There are 11 crystals of the Cu3Au type to choose from, and the target is a lattice parameter a of 4.471 Å, within 0.060 Å. Each candidate gets its own PBE calculation in VASP.

Already on hand for all candidates is the mean atomic mass, given below.

| candidate | mean atomic mass (u) |
|---|---|
| HfGe3 | 99.1 |
| Ti3W | 81.9 |
| Ba3Hf | 147.6 |
| RuAs3 | 81.5 |
| SnH3 | 30.4 |
| Cr3Co | 53.7 |
| SiTe3 | 102.7 |
| BaNb3 | 104.0 |
| RbBi3 | 178.1 |
| Sc3Re | 80.3 |
| Tl3Pd | 179.9 |

For crystals of the Cu3Au type, earlier calculations suggest that the lattice parameter a is mostly larger when the mean atomic mass is higher. The choice of candidates follows that trend. To begin, HfGe3 is calculated. Its lattice parameter a is 4.188 Å. Since the value is below the target, BaNb3 follows, its mean atomic mass of 104.0 u being higher. It returns 4.474 Å. This is the crystal the search was looking for, found after two runs.